# Search among crystals that contain sodium for a target formation energy

Among 12 crystals that contain sodium, one with a formation energy of -0.9669 eV/atom, within 0.0500 eV/atom, was sought. Candidates were calculated one after another with WC in SIESTA 5.4.2.

Earlier calculations had already given the mean nearest-neighbour distance for every candidate. These values are shown in the table.

| candidate | structure | mean nearest-neighbour distance (Å) |
|---|---|---|
| NaLiBi2O6 | R3 | 2.159 |
| NaWH3O | P-1 | 1.896 |
| Na2Sn5Bi | I4/mmm | 3.346 |
| Na7Pt4Sb | R3 | 2.751 |
| Na6S5O | P3 | 2.281 |
| Na2O | Pn-3m | 2.164 |
| NaAlGe | P4/nmm | 2.789 |
| NaNb2CuO6 | R3 | 1.976 |
| NaLiAu2Se2 | P4mm | 2.852 |
| NaAuAs | P6_3/mmc | 2.757 |
| Na2CuCl3 | P-3m1 | 2.672 |
| NaAuCl2 | P4/mmm | 2.734 |

The choice of candidates followed a trend seen in earlier results for crystals that contain sodium: where the mean nearest-neighbour distance was larger, the formation energy was mostly higher as well.

For Na2CuCl3, the first candidate, the result was -1.4025 eV/atom. Too low. A larger mean nearest-neighbour distance was sought, and NaLiAu2Se2, at 2.852 Å, gave -0.4933 eV/atom. A linear estimate from the last two results placed the target near a mean nearest-neighbour distance of 2.758 Å. The closest candidate left was NaAuAs, at 2.757 Å, which gave -0.2096 eV/atom. Against expectation, NaAuAs moved the result away from the target, showing that the mean nearest-neighbour distance did not account for everything. The search continued. Since the value exceeded the target, NaAuCl2 was chosen for its smaller mean nearest-neighbour distance of 2.734 Å. Its result was -1.0097 eV/atom. With this result inside the tolerance, the crystal was identified and no further candidates were examined. The search used four runs.